Here we have 13 crystals of two elements, and we want the one whose maximum atomic spin moment is 0.727 μB, give or take 0.080 μB. The maximum atomic spin moment of each candidate gets calculated with LDA in SIESTA, one after the other. These calculations start from structures relaxed earlier with another method, namely PBE.

We can write down the density of states near the Fermi level for each candidate, since earlier calculations already give it:

| candidate | DOS within 0.2 eV of the Fermi level (states/eV per atom) |
|---|---|
| Ni3Pt (C2/m) | 1.702 |
| CoAg (P-3m1) | 0.646 |
| CoMo (CsCl type) | 2.007 |
| CoRh (P4/mmm) | 1.323 |
| Ni3Ru (R-3m) | 1.759 |
| VPd3 (Cu3Au type) | 1.210 |
| VPt3 (Cu3Au type) | 1.149 |
| Cu2Ru3 (P-3m1) | 1.590 |
| Fe2As (P4/nmm) | 0.970 |
| FePt3 (Cu3Au type) | 1.167 |
| CoCu (Cmmm) | 1.119 |
| FeGe (P6/mmm) | 0.837 |
| Fe7Co (Cmmm) | 0.966 |

Here is what guides the choice: among crystals of two elements, a higher density of states near the Fermi level mostly goes with a smaller maximum atomic spin moment, going by earlier results.

First up is CoRh, at 1.663 μB. That is too high, so a crystal with a higher density of states near the Fermi level comes next: Ni3Pt, with a density of states near the Fermi level of 1.702 states/eV per atom. It gives 0.682 μB. So the search is over, since this crystal is the one being looked for.